Which of 16 crystals of space group R3m has an elastic constant C12 of 95.09 GPa, within 4.00 GPa? The elastic constant C12 is calculated for one candidate at a time with PET-OMat-S in UPET. Earlier calculations provide the volume per atom for every candidate. These values are collected below.

| candidate | volume per atom (Å³) |
|---|---|
| ZnAl3C3 | 11.87 |
| Mg4Cu4Se3S5 | 21.54 |
| ScZnAsSe | 26.39 |
| MgMnTe2 | 33.33 |
| In4SbAs2P | 30.50 |
| Zn3CdHgS5 | 22.63 |
| HfTa2Nb2N5 | 11.09 |
| TiCoNiSi3 | 13.77 |
| Al2CoCu2 | 13.04 |
| Cd8Te3Se4S | 31.75 |
| Nb3Mn3Al2 | 14.81 |
| Al7As3P4 | 21.97 |
| B4SbAsP2 | 13.91 |
| TiAl3Ni3Mo | 13.43 |
| AlGaIn3Sb5 | 33.95 |
| Al2NiAg | 15.00 |

In crystals of space group R3m, as earlier results show, those with a larger volume per atom mostly have a lower elastic constant C12. The search is directed accordingly.

For In4SbAs2P, the first candidate, the elastic constant C12 comes out as 29.34 GPa. The value falls short of the target, so we turn to a smaller volume per atom and calculate Al7As3P4 (21.97 Å³), which yields 46.01 GPa. With the result below the target, we continue with B4SbAsP2, whose volume per atom is smaller at 13.91 Å³. It gives 56.64 GPa. The result lies below the target. Moving to a smaller volume per atom, we calculate HfTa2Nb2N5 (volume per atom 11.09 Å³) and find 203.09 GPa. The last two results define a straight line that reaches the target at a volume per atom of about 13.17 Å³. The nearest candidate still available is Al2CoCu2, with 13.04 Å³, and its result is 97.75 GPa. With this result, the crystal sought has been found, after five runs in total.